The aim was to find the share of Si replaced by Ge for which NaGaSi2O6 (C2/c) has a lattice parameter b of 8.834 Å, to a tolerance of 0.007 Å. Calculations were carried out with MACE-MPA-0 in MACE 0.3.16. Runs are available at 0, 25, 50, 75 and 100 % and at no other settings.

We began at 50 %, which yielded 8.922 Å. The value is too high, and one point alone does not indicate the direction of the trend. A second run at 100 % gave 8.985 Å. The value departed further from the target, so the search was reversed and a calculation at 0 % gave 8.837 Å. The result is within the tolerance, and no further runs were needed. In total the search took three runs.